# Finding the biaxial strain in the (0001) plane that gives ZnSe (wurtzite) the wanted density

I want to know at which biaxial strain in the (0001) plane the density of ZnSe (wurtzite) comes to 5.28 g/cm³, within 0.01 g/cm³. To find out, I run PBEsol+D3 calculations in SIESTA. The settings at which I am able to carry out runs are 0, +1, +2 and +3 %.

A run at 0 % comes first, and it yields 5.35 g/cm³. My result is too high at this point. Since stretching a crystal usually lowers its density, the next setting should be +2 %. It gives 5.22 g/cm³. A linear estimate based on the last two runs gives about +1.1 %. Since +1 % is the nearest setting available, I run it and find 5.28 g/cm³. That is close enough to the target of 5.28 g/cm³, and I stop after three runs.